Which of 14 crystals that contain nitrogen has an elastic constant C11 of 456 GPa, within 20 GPa? We calculate the elastic constant C11 for one candidate at a time, with PBEsol in Quantum ESPRESSO.

Earlier work gives us the volume per atom for all candidates. The table collects them.

| candidate | volume per atom (Å³) |
|---|---|
| Ba2HN (R-3m) | 23.22 |
| YSc2InN4 (P4/mmm) | 12.40 |
| ScN (zinc blende) | 14.17 |
| InB3N4 (P-43m) | 7.97 |
| Au4BrN (P-43m) | 22.03 |
| TiVN (P4/nmm) | 10.77 |
| GaBN2 (P3m1) | 8.57 |
| ZrTaCN (P4/mmm) | 11.36 |
| Y2GaN3 (I4/mmm) | 13.07 |
| YAl2InN4 (P3m1) | 13.43 |
| TaN (NiAs type) | 10.59 |
| AlB2PN2 (I-4m2) | 9.31 |
| YGa2N3 (I-4m2) | 13.35 |
| Ti3NbN4 (Pm-3m) | 9.64 |

The choice follows a trend from earlier results for crystals that contain nitrogen: a larger volume per atom mostly comes with a lower elastic constant C11. We start with Au4BrN. The result is 82 GPa. We need a higher value, so we move to a smaller volume per atom. YGa2N3 has 13.35 Å³ and gives 271 GPa. Too low. GaBN2 has a smaller volume per atom, 8.57 Å³. Its result is 397 GPa. Below the target. Next comes InB3N4, with a smaller volume per atom of 7.97 Å³. It gives 457 GPa. This is within the tolerance of the target, and the search stops after four runs.